Matching a chosen band gap among crystals of four elements: a worked exercise

There are 14 candidates, all of them crystals of four elements. We want one with a band gap of 1.288 eV, accurate to 0.100 eV. The calculations use revPBE, run in FLEUR. All crystal structures had been optimized with PBEsol before the calculations. The following table lists the mean atomic mass of each candidate, which is known beforehand.

| candidate | mean atomic mass (u) |
|---|---|
| BaSrTi2O6 (Fm-3m) | 42 |
| Hg2SnPb2S5 (R3m) | 109 |
| NbWSi3Ge (P4mm) | 72 |
| Ba2HfTiO6 (P4/mmm) | 60 |
| V4MoAs4C (P3m1) | 61 |
| In2AgAuSn6 (C2) | 125 |
| Cr4MoAs4C (P3m1) | 62 |
| Cs2AgSbCl6 (Fm-3m) | 71 |
| MgZnCd2O4 (P3m1) | 47 |
| Y2Sc3InN6 (P3m1) | 43 |
| Cs2NaInCl6 (Fm-3m) | 62 |
| TlSbPBr (R3m) | 109 |
| BaSrCl2F2 (R-3m) | 56 |
| NiCu4Au3Sn4 (Amm2) | 115 |

Earlier results give us a guide for crystals of four elements. In them, the mean atomic mass and the band gap mostly move in opposite directions. So a higher mean atomic mass points to a smaller band gap.

1. We start with BaSrCl2F2. The calculation gives 4.023 eV.
2. The result exceeds the target. The next candidate should have a higher mean atomic mass. We take Hg2SnPb2S5, whose mean atomic mass is 109 u, and obtain 0.205 eV.
3. The last result lies below the target. We pick NbWSi3Ge, since its mean atomic mass of 72 u is lower. Its result is 0.000 eV.
4. This is unexpected. The result for NbWSi3Ge is further from the target, although its mean atomic mass pointed the other way. Other factors besides the mean atomic mass must matter. We carry on. We are below the target. We therefore move to a lower mean atomic mass. The candidate Ba2HfTiO6 has 60 u and gives 1.923 eV.
5. That value is too high. A higher mean atomic mass should help, so we try Cs2AgSbCl6 (71 u). The result is 1.270 eV.

The result agrees with the target 1.288 eV within the tolerance. The search ends with this crystal after five runs.